## Finding the pressure that gives LaCrAsO (P4/nmm) the wanted density

I wanted to find the pressure at which LaCrAsO (P4/nmm) had a density of 6.554 g/cm³, to within 0.020 g/cm³, and ran PBEsol calculations in Quantum ESPRESSO to find it. Runs were possible at 0, 1.5, 3, 4.5 and 6 GPa and at no other settings.

At 3 GPa, the first result was 6.754 g/cm³.

The result so far was too high, and pressure raises the density. That pointed to 0 GPa as the next setting, which gave 6.544 g/cm³.

That was within the tolerance of the target, so the search stopped there.

Between the runs, an interpolation put the exact value of 6.554 g/cm³ at around 0.14 GPa.